# Matching a required minimum optical phonon frequency within crystals that contain arsenic

The search covers 8 crystals that contain arsenic and seeks a minimum optical phonon frequency of 76.7 cm⁻¹, within 2.0 cm⁻¹. The minimum optical phonon frequency of each candidate is calculated separately with PBEsol in VASP 6.6.1. Earlier calculations provide the volume per atom for all candidates. These values are collected below.

<table>
<tr><th>candidate</th><th>structure</th><th>volume per atom (Å³)</th></tr>
<tr><td>In5Sb3As2</td><td>R3m</td><td>32.032</td></tr>
<tr><td>AlGaSbAs</td><td>Cm</td><td>25.775</td></tr>
<tr><td>ZrHfAsC</td><td>P3m1</td><td>15.792</td></tr>
<tr><td>ScAlAsP</td><td>Pmm2</td><td>24.080</td></tr>
<tr><td>Al5AsP4</td><td>Imm2</td><td>20.930</td></tr>
<tr><td>SrSiAs2</td><td>I-42d</td><td>24.765</td></tr>
<tr><td>AlIn4As2P3</td><td>R3m</td><td>25.416</td></tr>
<tr><td>K2AuAs</td><td>Cmcm</td><td>28.810</td></tr>
</table>

Among crystals that contain arsenic, a larger volume per atom mostly goes with a smaller value of minimum optical phonon frequency, according to earlier results. The search makes use of this.

First, In5Sb3As2 is calculated, giving a minimum optical phonon frequency of 24.2 cm⁻¹.

This result is too low, so the next candidate has a smaller volume per atom: AlIn4As2P3, with 25.416 Å³. It gives 33.2 cm⁻¹.

Too low a value calls for a smaller volume per atom, so Al5AsP4 (20.930 Å³) follows. It gives 86.7 cm⁻¹.

Because the result is too high, ScAlAsP is calculated next. Its volume per atom of 24.080 Å³ is larger, and it yields 75.8 cm⁻¹.

With this result the search for a crystal matching 76.7 cm⁻¹ is complete.